Among 14 crystals that contain oxygen, one with a volume per atom of 10.929 Å³ is sought, within 0.200 Å³. The candidates are calculated one by one with PBEsol+U in VASP 6.6.1.

Below is the mean atomic mass of each candidate, known before the search.

\begin{tabular}{lrr}
\hline
candidate & structure & mean atomic mass (u) \\
\hline
SrMoO3 & cubic perovskite & 46.3 \\
ZrHf2TiO8 & P-42m & 52.0 \\
SiGeO4 & Cmmm & 27.5 \\
Cd2GeO4 & I-42d & 51.6 \\
MgCO3 & R-3c & 16.9 \\
LaCu2BiSe2O2 & P4mm & 83.1 \\
In6WO12 & R-3 & 56.0 \\
Cu2GeO4 & I-42m & 37.7 \\
LuVO3 & cubic perovskite & 54.8 \\
MoPbO3 & cubic perovskite & 70.2 \\
Be3CdO4 & I-42m & 25.4 \\
ZnGa4CdO8 & F-43m & 41.8 \\
MnGeO3 & R3c & 35.1 \\
AlFeO3 & R32 & 26.2 \\
\hline
\end{tabular}

Among crystals that contain oxygen, a higher mean atomic mass usually goes with a larger volume per atom. The search uses this to pick the next candidate.

For MnGeO3, the first candidate, the volume per atom is 10.121 Å³. The last result is too low. A higher mean atomic mass should help, so ZnGa4CdO8 (41.8 u) is calculated. It gives 10.900 Å³. The result is within the tolerance of the target. This crystal is the answer, found after two runs.